This memo records a search for the biaxial strain in the (001) plane at which Al3AsN2 (I-4m2) reaches a density of states near the Fermi level of 0.10 states/eV per atom, give or take 0.01 states/eV per atom. All runs use TM in VASP 6.6.1. Only the following settings can be run: -1.5, -0.75, 0, +0.75 and +1.5 %.

A first calculation at 0 % yields 0.07 states/eV per atom. The value is below the target. With only one point I cannot tell which way to move, so I ran a second calculation at −1.5 %, which gives 0.14 states/eV per atom. The straight line through the last two results meets the target at about −0.64 %. At −0.75 %, the closest setting, the result is 0.10 states/eV per atom. The result is within tolerance of the target, so no further runs are needed. Total: three runs.